## Adjustment of pressure to reach a chosen volume per atom for TiTe2 (CdI2 type)

This section determines the pressure at which the volume per atom of TiTe2 (CdI2 type) reaches 21.42 Å³, within 0.30 Å³. The answer is obtained from PBE+D3(BJ) calculations in the unnamed code. The available runs are restricted to the settings -2, -1, 0, 1.5, 3, 5, 7.5 and 15 GPa.

The search starts at 0 GPa, where the result is 25.19 Å³. It is known that pressure lowers the volume per atom. With the present value too high, the appropriate next setting is 1.5 GPa, and it gives 24.38 Å³. A linear estimate from the last two runs places the target near 7.0 GPa. The closest setting available, 7.5 GPa, yields 22.26 Å³. The direction of the last step was correct, but the target was not reached. Continuing to 15 GPa gives 20.62 Å³. No available setting reproduces the target of 21.42 Å³ within the tolerance. It lies between the results for the neighbouring settings 7.5 GPa and 15 GPa, of which 15 GPa is closer, with 20.62 Å³. Linear interpolation between the two gives about 11.3 GPa.